The task is to find the biaxial strain in the (001) plane at which Zn6Cd2Te2SeS5 (Cmm2) has a mean nearest-neighbour distance of 2.4500 Å, within 0.0010 Å. Calculations with Stillinger-Weber in LAMMPS provide the answer. For this task, you pick your runs from -1, 0, +1 and +2 % and from nothing else.

You start at 0 % and obtain 2.4415 Å.

So far the result is too low. We know that stretching a crystal usually moves its atoms apart. This tells us which side to search, and the next run uses +1 %, which gives 2.4495 Å. This lies within the tolerance, so the search stops.